At what strain along [0001] under uniaxial stress does the band gap of Ga3AlN4 (P3m1) reach 2.11 eV, within 0.02 eV? Calculations with PBE in VASP 6.6.1 were used to find out. Calculations are available only at the following settings: -1, 0, +1 and +2 %.

The first run, at 0 %, gives 2.14 eV. The value is above the target. With only one point the direction is not yet known, so we tried -1 % next and got 2.23 eV. That step took the value the wrong way. A run on the other side, at +1 %, yields 2.05 eV. Here the available settings are simply too coarse. The target of 2.11 eV falls between neighbouring settings 0 % and +1 %, and neither result is within the tolerance. Interpolating in a straight line gives about +0.3 %. The closest actual result is 2.14 eV, for 0 %.

Each run discussed above appears in the table below, in the order it was performed.

```
strain (%),band gap (eV)
0,2.14
-1,2.23
1,2.05
```